The minimum direct gap of YAlGaInO6 (R3) depends on the biaxial strain in the (0001) plane, and the task is to find the setting at which it equals 2.954 eV within 0.020 eV. All calculations use RPBE in VASP 6.6.1. Before these calculations, the structures were relaxed with a different method, r2SCAN. Only the settings -0.5, 0, +0.5 and +1 % are available for the runs.

The first calculation, at +1 %, gives 2.850 eV. With the first run at an extreme setting and its value too low, all remaining choices lay on one side. Of these, 0 % was taken next. Its result was 3.059 eV.

By a linear estimate from the two most recent runs, the target lies at about +0.50 %. The calculation at the nearest available setting, +0.5 %, gives 2.955 eV. The value now agrees with the target of 2.954 eV within the tolerance, and the search is complete after three runs.